The aim is to find, among 12 crystals that contain indium, a crystal whose band gap is 0.201 eV, to within 0.040 eV. Candidates are calculated one after the other using PBEsol+D3 in SIESTA. Here are the candidates together with their formation energy, as found in earlier calculations.

```
candidate            formation energy (eV/atom)
In4Se3S (P3m1)                          -0.5456
AlIn4AsP4 (Cm)                          -0.2625
GaIn2Sb3 (I-4m2)                        -0.0795
AlIn4SbAsP3 (P1)                        -0.2254
AlIn6Sb7 (R3m)                          -0.0724
InSe (R3m)                              -0.5175
GaIn3Bi2As2 (P-4m2)                     -0.0526
In6SbAs3N2 (P3m1)                        0.0346
AlIn4SbAs3P (P1)                        -0.2237
Al3InHg2Te8 (C2)                        -0.3196
MgGaInO4 (R3m)                          -2.1643
InSbTeSe2 (R3m)                         -0.3316
```

In earlier results for crystals that contain indium, the ones with a higher formation energy mostly had a smaller band gap. This serves as a guide for the search.

1. The first candidate is MgGaInO4, and its band gap comes out as 1.991 eV.
2. Too high. Moving to a higher formation energy, the next choice is InSbTeSe2 (-0.3316 eV/atom), which yields 0.214 eV.

This is the crystal that was being looked for, so the search ends here.